# Finding the share of Ta replaced by Hf that gives Ta2AsP (Imm2) a wanted lattice parameter a

The question here concerns Ta2AsP (Imm2): what share of Ta replaced by Hf brings its lattice parameter a to 3.3710 Å, give or take 0.0010 Å? Calculations with r2SCAN, carried out in the unnamed code, provide the answer. Runs can be made at 0, 5.56, 10 and 25 %, but not at values in between or beyond these.

Starting at 10 %, we obtain 3.3758 Å.

This is too high, and a single run does not tell us which way to move, so a second run is made at 25 %. It gives 3.3855 Å.

The linear estimate based on the two most recent runs is about 2.6 %. Since 0 % is the nearest setting available, we calculate there and find 3.3635 Å.

Since the runs at 0 % and 10 % bracket the target, we choose 5.56 %, which lies between them, and obtain 3.3716 Å.

With this result inside the tolerance, the search stops, having taken four runs in total.

By interpolating between the results, we estimate that 3.3710 Å exactly would correspond to about 5.15 %.